## Finding the pressure that gives H5C7 (P2_1) a target band gap

The task is to find the pressure at which H5C7 (P2_1) has a band gap of 3.36 eV, to within 0.03 eV. The band gap is calculated with HSEsol in the unnamed code. The geometry of each crystal was taken from a previous relaxation with r2SCAN+D3(BJ). We are restricted to runs at 0, 1.5, 3 and 6 GPa.

The first run, at 0 GPa, gives 3.55 eV.
Next comes 1.5 GPa, which gives 3.36 eV. It is chosen because the first run, made at the extreme setting, gave a value that was too high, so only settings on the opposite side are left to try.
The search is therefore complete after two runs, with the result within the tolerance.